This section identifies which of 10 point defects in crystals that contain selenium has a change in volume per atom of −1.430 %, within 0.090 %. We calculated candidates one by one with PBE+D3(BJ) in VASP.

We list below the distance to the site's neighbours of each candidate. The values come from earlier calculations.

| candidate | crystal structure | defect | mean distance to neighbours (Å) |
|---|---|---|---|
| PtSnSe2S2 | P3m1 | Ga-doped, cell of 24 atoms | 2.5550 |
| GaIn3Se2S2 | P3m1 | Zn-doped, −3% biaxial strain in the (0001) plane, cell of 32 atoms | 2.4152 |
| W3MoSe6S2 | P3m1 | 4.17% As | 2.5357 |
| ZrSnSe4 | P-3m1 | Ti-doped, cell of 24 atoms | 2.5918 |
| InSb3Te3Se3 | R3m | 8.33% Sn | 2.9672 |
| TiSnSe2S2 | P3m1 | 25% P | 2.6552 |
| ZrSn2Se5S | P3m1 | In-doped, cell of 36 atoms | 2.7443 |
| TaMoSe2S2 | P3m1 | I-doped, cell of 24 atoms | 2.8147 |
| NbMo3Se8 | Pmm2 | Cl-doped, cell of 24 atoms | 2.4685 |
| WSeS | P-3m1 | 25% P | 2.4299 |

Earlier results for point defects in crystals that contain selenium show that those with a larger distance to the site's neighbours mostly have a larger change in volume per atom. We used this to guide the choice.

1. The first candidate is I-doped TaMoSe2S2. Its change in volume per atom is 3.327 %.
2. The value is too high. The next candidate, Zn-doped GaIn3Se2S2, has a smaller distance to the site's neighbours of 2.4152 Å and gives −2.450 %.
3. A straight line through the last two results points to a distance to the site's neighbours near 2.4857 Å. The nearest candidate left is Cl-doped NbMo3Se8 (2.4685 Å), and it gives −1.439 %.

The result is within the tolerance, so the search ends with this crystal after three runs.